Tuning the mean nearest-neighbour distance of Ti2AlW2C3 (P3m1) by varying the strain along [0001] under uniaxial stress

Runs with PBE in VASP 6.6.1 were used to locate the strain along [0001] under uniaxial stress at which the mean nearest-neighbour distance of Ti2AlW2C3 (P3m1) equals 2.2181 Å to within 0.0008 Å. The set of possible settings is fixed: -2, -1, 0, +1 and +2 %.

Starting at 0 %, the result is 2.2161 Å.

So far the value is too low. The next setting follows from the fact that stretching a crystal usually moves its atoms apart, which points to +1 %. Its result is 2.2200 Å.

Neither 0 % nor +1 % gets within the tolerance of the target value 2.2181 Å, although the target lies between their results and no setting lies between them. +1 % is nearer, at 2.2200 Å. Linear interpolation between the two gives about +0.5 %.